GaInSe2 (I4/mcm), density. Want 5.88 g/cm³, within 0.01 g/cm³. Will scan biaxial strain in the (100) plane. PET-OMAD-S calculations in UPET 0.3.1. Settings are limited to -4.5, -3, -1.5 and 0 %. Other values cannot be run.

Initial setting 0 %. Got 5.78 g/cm³. -1.5 % is next, because stretching a crystal usually lowers its density and the value so far is too low. It gives 5.88 g/cm³. The result is within the tolerance. The search is finished after two runs.